Calculations with PBE in Quantum ESPRESSO are used to establish the thickness of a film with (110) faces that gives GaP (zinc blende) a band gap of 1.878 eV, to within 0.040 eV. No settings other than 3.9, 7.8, 11.7 and 15.6 Å are available for runs.

The search is begun at 7.8 Å, where 1.294 eV is found. The value is below the target, and the direction of change is not yet known, so 15.6 Å is tried next. It gives 1.172 eV. The change moved the value away from the target. A run on the other side, at 3.9 Å, gives 1.905 eV. The target of 1.878 eV is thus reached within the tolerance, and the search ends here.